At which strain along [0001] under uniaxial stress does Zn2SeS (P3m1) have a band gap of 1.286 eV? A deviation of up to 0.006 eV is accepted. The search uses LDA calculations run in GPAW. The crystal structures had been relaxed with PBEsol before these calculations. Calculations can be performed at -1, -0.5, 0, +0.5 and +1 % and at no other setting.

The first run is made at 0 %. It gives 1.256 eV. This is below the target. A second point is needed to see the trend. It is taken at +0.5 % and gives 1.226 eV. Drawing a straight line through the last two runs puts the target at about -0.50 %. The run is made at -0.5 %, as close as possible. It gives 1.282 eV. This lies within the tolerance. The search ends after three runs.